For WMoN2 (P-6m2), the mean nearest-neighbour distance should reach 2.080 Å, give or take 0.002 Å. The setting varied is the thickness of a film with (11-20) faces, and each run uses r2SCAN in VASP. Runs are available only at the following settings: 4.3, 5.7, 7.1 and 8.5 Å.

The first run, at 8.5 Å, gives 2.114 Å. Since the first value, taken at one end of the available settings, was too high, the remaining candidates all lie on a single side. Next comes 7.1 Å, and it gives 2.112 Å. That moved in the right direction, though not far enough. The next run, at 5.7 Å, gives 2.088 Å. The direction was right, but the step was too small. At 4.3 Å, further along, the result is 2.080 Å. That is within the tolerance, so the search ends here.